For 9 crystals that contain aluminium, the question is which one has a formation energy of -0.4347 eV/atom, give or take 0.1000 eV/atom. The formation energy of each candidate is calculated in turn with PBEsol in Quantum ESPRESSO 7.5.

The table below lists the mean nearest-neighbour distance of each candidate, taken from earlier calculations.

```
candidate,mean nearest-neighbour distance (Å)
Al3Co (R-3m),2.52
AlSi2O6 (C222),1.63
AlCu (R-3m),2.58
AlCdSbS (R3m),2.45
La2ScAlO6 (R-3),2.02
Al2GaBiAs2 (I-4m2),2.52
Al2Cu2Ag (R-3m),2.58
Al4CoCuO8 (F-43m),1.92
HfAlTlP2 (P-4m2),2.63
```

Within crystals that contain aluminium, earlier results point to a higher formation energy for those with a larger mean nearest-neighbour distance, in most cases. This serves as a guide in the search.

The first candidate is Al4CoCuO8, and its formation energy comes out as -2.3718 eV/atom. That is too low, so a crystal with a larger mean nearest-neighbour distance comes next: AlCdSbS, with 2.45 Å. It gives -0.4213 eV/atom. With this result, the search has found its crystal.